This section follows a search for the thickness of a film with (11-20) faces that brings the ionisation energy of Ga2SbAs (P3m1) to 4.92 eV, with a tolerance of 0.02 eV, based on PBE runs in the unnamed plane-wave code. Runs are available at 4.2, 6.3, 8.4 and 10.6 Å and at no other settings, which means the setting in question can only be one of these.

A first calculation at 6.3 Å yields 5.00 eV. Being too high, this value calls for a second run to settle the direction, made at 4.2 Å and giving 5.24 eV. The previous step moved away from the target, so the calculation is repeated at 8.4 Å, on the other side, giving 4.92 eV. That is close enough to 4.92 eV to fall within the tolerance, and no further runs were needed.

Each run mentioned above appears in the table that follows, listed in the sequence in which it was made.

```json
[
  {"thickness (Å)": 6.3, "ionisation energy (eV)": 5.00},
  {"thickness (Å)": 4.2, "ionisation energy (eV)": 5.24},
  {"thickness (Å)": 8.4, "ionisation energy (eV)": 4.92}
]
```